Fe3CoNi8 (Pmmm): vary biaxial strain in the (001) plane until the mean nearest-neighbour distance is 2.39 Å (tolerance 0.01 Å). Calculated with PBEsol using VASP. Runs are available only at -3.6, -2.4, -1.2 and 0 %.

First run at 0 % gives 2.45 Å. Because stretching a crystal usually moves its atoms apart, a value that is too high calls for a step toward -1.2 %. Run at -1.2 %: 2.44 Å.

Continue further, to -3.6 %: 2.38 Å. This is within the tolerance around the target of 2.39 Å, so the search ends here after three runs. For reference: 2.39 Å exactly at about -3.20 % (interpolated).